This search looks for the pressure that gives VB2 (P6/mmm) a mean nearest-neighbour distance of 1.8914 Å, to within 0.0020 Å. Each run is a PBEsol calculation in the unnamed code. The possible settings are 0, 5, 10 and 15 GPa. Values between them were not calculated.

At 0 GPa, the first result is 1.9069 Å. The last result was too high. In general, pressure usually brings the atoms closer together. This led to 10 GPa as the next setting, with a result of 1.8882 Å. Since the target lies between the values at 0 GPa and 10 GPa, the next setting is 5 GPa. It yields 1.8972 Å. No available setting met the tolerance. The target of 1.8914 Å lies between the results for 5 GPa and 10 GPa, but neither is close enough. The closer result came from 10 GPa, with 1.8882 Å. A straight line between the two results reaches 1.8914 Å at about 8.2 GPa.